We search for the biaxial strain in the (0001) plane that sets the density of Cs2LiInCl6 (R-3m) to 3.595 g/cm³ within 0.009 g/cm³. Each run uses PBEsol in VASP. Calculations are available only at -1.6, -0.8, 0, +0.8 and +1.6 %.

We start at −1.6 %. This gives 3.731 g/cm³. The result to date is too high. The next step follows from the fact that stretching a crystal usually lowers its density. Setting 0 % gives 3.643 g/cm³.

The last two runs define a straight line. This line meets the target at about +0.87 %. We use +0.8 %, the nearest available setting, and obtain 3.599 g/cm³. The target, 3.595 g/cm³, is thus met within the tolerance. In total the search took three runs.